The question is simple: for which share of Cu replaced by Ag does the lattice parameter c of Cu3TeS3Cl (R3m) come to 10.7189 Å, within a margin of 0.0600 Å? Calculations with PBE in GPAW 26.7.0 supply the answer. The choice is limited, as the calculations can be carried out only at 0, 33.3, 66.7 and 100 %.

We begin at 100 %, which yields 11.4850 Å. The search began at an extreme setting, and the result came out too high. That leaves settings on one side only. Trying 66.7 % next gives 11.0467 Å. Drawing a straight line through the two most recent results puts the target near 42 %. We run at 33.3 %, the closest setting on offer, and get 10.7160 Å. That lies within the tolerance, and no further runs are needed.